The question is at which pressure the density of SrSnO3 (I4/mcm) reaches 6.510 g/cm³, within 0.020 g/cm³. Calculations with r2SCAN in VASP 6.6.1 answer it. Calculations are available only at 0, 1.5, 3 and 6 GPa, so the answer must be chosen from these settings.

The search begins at 0 GPa with a value of 6.342 g/cm³. Because pressure raises the density, a value that is too low calls for a move to 1.5 GPa. That setting gives 6.401 g/cm³.

The last two points, joined by a straight line, meet the target at roughly 4.3 GPa. The closest available setting is 3 GPa, with a result of 6.457 g/cm³. The change was in the right direction yet fell short, and 6 GPa is tried next, with 6.565 g/cm³ as the result. Between the neighbouring settings 3 GPa and 6 GPa the result crosses 6.510 g/cm³, but no available setting lands within the tolerance. The closest is 3 GPa, at 6.457 g/cm³. A linear estimate puts the crossing at about 4.5 GPa.